# NiS (NiAs type): the biaxial strain in the (0001) plane that gives a wanted mean nearest-neighbour distance

We searched for the biaxial strain in the (0001) plane that brings the mean nearest-neighbour distance of NiS (NiAs type) to 2.3323 Å within 0.0010 Å, using PET-OMAD-S in UPET 0.3.1. No setting other than -2.25, -1.5, -0.75 and 0 % can be run.

Starting at 0 %, we obtain 2.3397 Å. The value so far is too high. Since stretching a crystal usually moves its atoms apart, the next setting is -0.75 %, which gives 2.3354 Å.

From a straight line through the last two runs, the estimate is -1.29 %. The run at -1.5 %, nearest to it, gives 2.3288 Å. No available setting reaches 2.3323 Å within tolerance. It lies between the results for the neighbours -1.5 % and -0.75 %, of which -0.75 % is closer, with 2.3354 Å. A straight line between them gives about -1.10 %.